**Finding the biaxial strain in the (110) plane that gives PbO2 (rutile) a desired density**

To find out which biaxial strain in the (110) plane gives PbO2 (rutile) a density of 9.264 g/cm³, within 0.010 g/cm³, we carry out a series of r2SCAN calculations in VASP 6.6.1. Calculations are available only at the following settings: -0.5, 0, +0.5 and +1 %.

A first calculation at 0 % yields 9.335 g/cm³. With the result too high, we can rely on a simple physical fact: stretching a crystal usually lowers its density. The setting that this suggests next is +1 %, and it gives 9.189 g/cm³.

The last two runs, joined by a straight line, suggest about +0.49 %. We therefore try +0.5 %, the nearest available setting, which gives 9.262 g/cm³. That is close enough to the target of 9.264 g/cm³, and the search stops.